At which biaxial strain in the (001) plane does the mean nearest-neighbour distance of SrCaAl4Si4 (P2/m) reach 2.6324 Å, within 0.0020 Å? This is answered with PBE calculations in Quantum ESPRESSO 7.5. The available settings are limited to -3, -2, -1 and 0 %.

Run 1 at -1 % yields 2.6165 Å. Stretching a crystal usually moves its atoms apart. With the value too low, the next run uses 0 % and gives 2.6319 Å. This is within tolerance. The search ends.